### Which of the crystals of four elements has the wanted shear modulus

The task is to find a crystal with a shear modulus of 27 GPa, within 1 GPa, among 8 crystals of four elements. Each candidate is calculated separately with PET-MAD-S 1.6 in UPET. The mean nearest-neighbour distance of each candidate has been calculated before. The table that follows reports these results.

| candidate | mean nearest-neighbour distance (Å) |
|---|---|
| In5Sb2AsN2 (C2) | 2.3617 |
| Al3InSb2P2 (Cm) | 2.4768 |
| TiW2SnS8 (C2/m) | 2.4296 |
| InCuSeS (R3m) | 2.4138 |
| HfTi2CN2 (C2/m) | 2.1469 |
| MgZnH3F (Cm) | 1.8339 |
| RbKSr2Cl6 (Cmmm) | 2.9593 |
| HgSiSbAs (I2_12_12_1) | 2.5190 |

Among crystals of four elements, a larger mean nearest-neighbour distance has in earlier results mostly gone together with a lower shear modulus. The search draws on this tendency. Starting with HfTi2CN2, we obtain 161 GPa. The next candidate, RbKSr2Cl6, has a larger mean nearest-neighbour distance of 2.9593 Å, since the last result was too high. It gives 10 GPa. Since the value is too low, the next candidate should have a smaller mean nearest-neighbour distance. For HgSiSbAs (2.5190 Å), the result is 27 GPa. With this result the target is met within the tolerance. This crystal is the answer, and the search took three runs.